We look for a density of 7.39 g/cm³, within 0.10 g/cm³, among 10 crystals that contain nickel. One crystal is calculated at a time. The method is MACE-MPA-0, and the program is MACE.

Below is the mean atomic mass of each candidate, known before the search.

| candidate | mean atomic mass (u) |
|---|---|
| AlCoNiCu (F-43m) | 52 |
| NiPdGe (P-62m) | 79 |
| CoNi3Si3Ge (Imm2) | 49 |
| HfCoNi2Si4 (Pm) | 58 |
| Al3NiRhIr (P4mm) | 72 |
| CsNiP3O9 (R3) | 31 |
| LaNi2P2 (I4/mmm) | 64 |
| AlNi6Ge (P4/mmm) | 56 |
| NiIrSi (half-Heusler) | 93 |
| Al2CoNi (Imm2) | 43 |

For crystals that contain nickel, earlier data link mean atomic mass and density. A higher mean atomic mass mostly comes with a higher density. The search follows this link.

The first candidate is AlNi6Ge. Its density comes out as 8.25 g/cm³.

This lies above the target. Next is CoNi3Si3Ge, whose mean atomic mass is lower, at 49 u. Its result is 6.84 g/cm³.

By a straight line through the last two results, the target lies near a mean atomic mass of 52 u. The next candidate is AlCoNiCu, with 52 u. It gives 7.44 g/cm³.

This crystal meets the target. No further candidates were checked.